### Which of the crystals of space group I4_1/amd has the wanted maximum zone-centre phonon frequency without LO shift

Among 12 crystals of space group I4_1/amd, one with a maximum zone-centre phonon frequency without LO shift of 325.0 cm⁻¹ is wanted. Results within 30.0 cm⁻¹ count as a match. The maximum zone-centre phonon frequency without LO shift comes from PBEsol calculations in VASP, done for one candidate after another.

We begin with known values. The following table gives the volume per atom of each candidate from earlier calculations.

```
candidate  volume per atom (Å³)
YInN2                      13.5
Li3BN2                      9.2
MgZnO2                      9.5
Li3GaN2                    11.3
AuCl                       24.6
Li3AlN2                    10.3
LuVO4                      12.4
NbBO4                       8.8
Li3InN2                    11.5
YPO4                       11.9
NaReO4                     16.7
Pb                         31.1
```

We use a trend to guide the search. For crystals of space group I4_1/amd, earlier results link a larger volume per atom to a lower maximum zone-centre phonon frequency without LO shift in most cases.

The first candidate is YInN2. Its maximum zone-centre phonon frequency without LO shift comes out as 494.0 cm⁻¹. The value lies above the target. A crystal with a larger volume per atom is therefore next. This is AuCl, at 24.6 Å³. The result is 334.1 cm⁻¹. The result lies within the tolerance. This crystal is the answer, found after two runs.